Li2Se (antifluorite): volume per atom as a function of share of Li replaced by Na

A search was made for the share of Li replaced by Na that brought the volume per atom of Li2Se (antifluorite) to 17.8 Å³, within 0.4 Å³, using calculations with PBEsol in GPAW 26.7.0. No settings other than 0, 12.5, 50, 87.5 and 100 % could be used for the runs.

Starting at 50 %, the calculation gave a value of 22.2 Å³. This was higher than the target. A single result did not show in which direction to move, so the calculation was repeated at 87.5 %, which gave 24.9 Å³. As the last step led away from the target, the next calculation was carried out at 12.5 %, yielding 18.9 Å³. The direction of the last step was correct, but the target had not yet been reached. A run at 0 % gave 17.8 Å³. This met the target of 17.8 Å³ within the tolerance, and no further runs were made.

All runs from the preceding account are collected in the table below, in chronological order.

```
share replaced (%)  volume per atom (Å³)
50                                  22.2
87.5                                24.9
12.5                                18.9
0                                   17.8
```